The question is this. At which thickness of a hydrogen-capped film with (110) faces does the minimum direct gap of Si (diamond) reach 0.880 eV, within 0.030 eV? Calculations with PBE in VASP 6.6.1 will answer it. Runs are possible at 5.8, 9.7, 13.6 and 17.4 Å, and at no other setting.

The search starts at 13.6 Å, which gives 0.934 eV.

So far the value is too high. To learn which way to go, we calculate at 5.8 Å as well. This gives 1.511 eV.

This step took us in the wrong direction. A run at 17.4 Å, on the other side, gives 0.868 eV.

The result is close enough to 0.880 eV. The search is complete after three runs.